Which share of P replaced by Sb brings the volume per atom of Al5As2P3 (Imm2) to 26.16 Å³, within 0.20 Å³, was established by successive PBEsol calculations with VASP. Calculations are available only at 0, 33.3, 66.7, 83.3 and 100 %, so the search is confined to these settings.

The value obtained at 0 %, the starting point, is 21.40 Å³.
With the first run placed at one end of the range of settings and its result too low, the remaining candidates all lay on one side, and the following run, at 66.7 %, gave 24.74 Å³.
According to a linear estimate from the last two runs, the target lies near 95 %. At 100 %, the nearest setting available, the calculation yields 26.59 Å³.
The results at 66.7 % and 100 % bracket the target. A run at 83.3 %, which lies between them, gives 25.64 Å³.
The neighbouring settings 83.3 % and 100 % enclose the target of 26.16 Å³, yet both results miss it by more than the tolerance. The best available choice is therefore 100 %, which gives 26.59 Å³. A straight line between the two results meets the target near 92 %.